Using BLYP in SIESTA, we determine at which strain along [010] under uniaxial stress the Fermi velocity of FeCoNiPd (Pmmm) comes to 3.463 ×10⁵ m/s, within 0.006 ×10⁵ m/s. Before these calculations, the structures had been relaxed with another method, PBEsol. Keep in mind that runs exist only for -3, -1.5, 0, +1.5 and +3 %, so the answer must be one of these settings.

The first run, at 0 %, gives 3.411 ×10⁵ m/s. That lies too low. To learn which way the value moves, a second run is made at -1.5 %. It gives 3.447 ×10⁵ m/s.

The value came closer to the target but did not reach it, so the next run is at -3 %, further along. The result is 3.465 ×10⁵ m/s. This meets the target within the tolerance, and the search stops after three runs. An interpolation between the runs puts the exact value of 3.463 ×10⁵ m/s at about -2.83 %.